The search concerns TaNbO5 (Pm): which biaxial strain in the (001) plane gives a mean nearest-neighbour distance of 1.9088 Å, within 0.0020 Å? It is carried out with PBEsol in the unnamed code. Only the settings -1.6, -0.8, 0, +0.8 and +1.6 % can be used for runs.

At +1.6 %, the first result is 1.9422 Å. The value so far is too high. Since stretching a crystal usually moves its atoms apart, 0 % was run next. It gave 1.9222 Å. The last two runs, joined by a straight line, point to about −1.07 %. At −0.8 %, the nearest available, 1.9087 Å is obtained. With this, the target of 1.9088 Å is matched within the tolerance. The search ends here.